Screening of crystals of space group P-6m2 for a wanted shear modulus

Which of 15 crystals of space group P-6m2 has a shear modulus of 173.7 GPa, within 8.0 GPa, is determined with PET-OMat-S in UPET 0.3.1, the shear modulus being calculated for one candidate at a time. Earlier calculations give the following values of the volume per atom for the candidates.

```
candidate   volume per atom (Å³)
Ir3Ru3W2                  14.493
KSnAsCl2                  33.652
LiLa2ZnIn2                26.638
TaNb7N8                   10.908
Cr4GaTlC2                 12.301
Ca3Se2S                   25.680
TaVN2                      9.836
Al2AgSn2Sb                23.175
Ti3CrN4                    9.368
TaW4N5                    10.494
VMoN2                      9.421
NbMo3N4                   10.303
Mg2ScSe3F                 18.808
Zr6AlSiC4                 15.626
LaLuO3                    20.011
```

For crystals of space group P-6m2, a larger volume per atom has mostly been found together with a lower shear modulus. The next candidate is chosen on this basis.

The search starts with TaVN2, giving 224.0 GPa. Since the target has been exceeded, Ir3Ru3W2 is chosen for its larger volume per atom of 14.493 Å³, and it gives 178.9 GPa. With this result, the search is concluded. This crystal meets the target.